Search for a change in volume per atom target among gallium-doped crystals that contain sulfur

This section searches 11 gallium-doped crystals that contain sulfur for a change in volume per atom of -1.6 % within 0.1 %, calculating one candidate after another with PBEsol in Quantum ESPRESSO.

Earlier calculations give the following values of distance to the site's neighbours for the candidates.

| candidate | crystal structure | defect | mean distance to neighbours (Å) |
|---|---|---|---|
| Zn2Cd2SeS3 | Cm | Ga-doped, cell of 32 atoms | 2.420 |
| ZnHgTeS | P3m1 | Ga-doped, cell of 32 atoms | 2.355 |
| CdHgS2 | R3m | Ga-doped, cell of 28 atoms | 2.322 |
| Cd3HgS4 | P-43m | Ga-doped, cell of 32 atoms | 2.323 |
| ScAl2InS6 | R3 | Ga-doped, cell of 40 atoms | 2.477 |
| Cd4Te2SeS | R3m | Ga-doped, cell of 32 atoms | 2.586 |
| MgZn2S3 | R3m | Ga-doped, cell of 24 atoms | 2.444 |
| Cd2HgSeS2 | P3m1 | Ga-doped, cell of 24 atoms | 2.422 |
| TiSnS4 | I-4 | Ga-doped, cell of 30 atoms | 2.279 |
| Mn2ZnS4 | spinel | Ga-doped, cell of 28 atoms | 2.294 |
| ZnHgSeS | P3m1 | Ga-doped, cell of 36 atoms | 2.449 |

Rule from earlier results, limited to gallium-doped crystals that contain sulfur: a larger distance to the site's neighbours mostly goes with a larger change in volume per atom. This rule guides the choice.

Calculation begins with Ga-doped ScAl2InS6, which gives 0.3 %. Too high. Next: Ga-doped TiSnS4, with a smaller distance to the site's neighbours (2.279 Å). Result: -1.6 %. With this result the crystal matches the target of -1.6 % within the tolerance, and the search stops.